Using SevenNet 0.13.0 with SevenNet-0+D3(BJ), the shear modulus is calculated for candidates from 12 crystals that contain sulfur, one at a time, until one reaches 15.26 GPa within 0.60 GPa.

The formation energy of each candidate is known from earlier calculations and is listed below.

| candidate | formation energy (eV/atom) |
|---|---|
| In4Cu3AgS8 (C2) | -0.50 |
| InSbTe2S (R3m) | -0.33 |
| ZrHfSn2S8 (Pm) | -1.10 |
| Al4Te2SeS (P3m1) | -0.48 |
| Hf3TiS8 (P2/m) | -1.61 |
| Sn3Se4S2 (P-1) | -0.46 |
| WMo3S8 (Pmm2) | -1.03 |
| ZnBe2Cd3S6 (P1) | -0.82 |
| GaInSeS2 (Cmc2_1) | -0.68 |
| Zr2TiVS8 (P-3m1) | -1.34 |
| CuInS2 (Ama2) | -0.52 |
| In2CuAgS4 (Ama2) | -0.47 |

For crystals that contain sulfur, previous results indicate that the shear modulus is mostly lower where the formation energy is higher, and the search makes use of this.

The first candidate is Al4Te2SeS, whose shear modulus comes out at 13.47 GPa.

With the value below the target, a candidate with a lower formation energy is needed, and CuInS2 (-0.52 eV/atom) gives 15.50 GPa.

The result is within tolerance of the target, which identifies this as the crystal sought.